This section seeks the biaxial strain in the (0001) plane for which LaYAlGaO6 (R3) attains a minimum direct gap of 4.83 eV, allowing a deviation of 0.08 eV. The minimum direct gap is calculated with PBE using Quantum ESPRESSO. Runs were possible at -3, -1.5, 0, +1.5 and +3 % only, and the discussion below is confined to these settings.

Beginning at -1.5 %, the first run returns 4.99 eV. As the value exceeds the target and the direction of change is not yet known, a second run is carried out at -3 %. It gives 5.01 eV. The value moved away from the target, so the next calculation is made on the opposite side, at +1.5 %. It gives 4.18 eV. With the target bracketed by the runs at -1.5 % and +1.5 %, the next setting, 0 %, is taken from between them. It yields 4.59 eV. Although the target of 4.83 eV falls between the results obtained for -1.5 % and 0 %, which are neighbouring settings, neither result lies within the tolerance. Of the two, -1.5 % comes closest, giving 4.99 eV. A straight line drawn between the two results would meet the target at roughly -0.9 %.